It is asked which of 13 crystals that contain scandium has a maximum zone-centre phonon frequency without LO shift of 1193.77 cm⁻¹, within 40.00 cm⁻¹. The maximum zone-centre phonon frequency without LO shift is calculated with PET-OMat-S in UPET for one candidate at a time. Values of the mean nearest-neighbour distance are available from earlier calculations for all candidates and are summarised in the following table.

| candidate | structure | mean nearest-neighbour distance (Å) |
|---|---|---|
| GdScIr4 | F-43m | 2.8045 |
| Y2ScInN4 | R3m | 2.3598 |
| Sc5In3N8 | Pmm2 | 2.2575 |
| YSc2B3N6 | C2 | 1.5481 |
| CaScGa8 | C2/m | 2.6266 |
| ScAlIn2N4 | I-4m2 | 2.1571 |
| Sc4GaN5 | I4/m | 2.2229 |
| Y3ScHg4 | Im-3m | 3.1872 |
| Sc2Fe17C3 | R-3m | 2.0461 |
| KScHf2O6 | Pmm2 | 2.1058 |
| Sc2AlInN4 | R-3m | 2.2100 |
| ScTi2BiO6 | P4/mmm | 2.1087 |
| ScInB2O6 | R-3 | 1.5449 |

For crystals that contain scandium, a larger mean nearest-neighbour distance has mostly been found to go with a lower maximum zone-centre phonon frequency without LO shift in earlier results, and the choice of the next candidate is guided accordingly.

A value of 543.12 cm⁻¹ results for ScAlIn2N4, the first candidate. The value is too low. The next candidate is therefore ScInB2O6, whose mean nearest-neighbour distance is smaller, at 1.5449 Å, and for which 1193.21 cm⁻¹ is obtained. This crystal meets the target of 1193.77 cm⁻¹ within the tolerance and is thus the one that was sought. The search required two runs.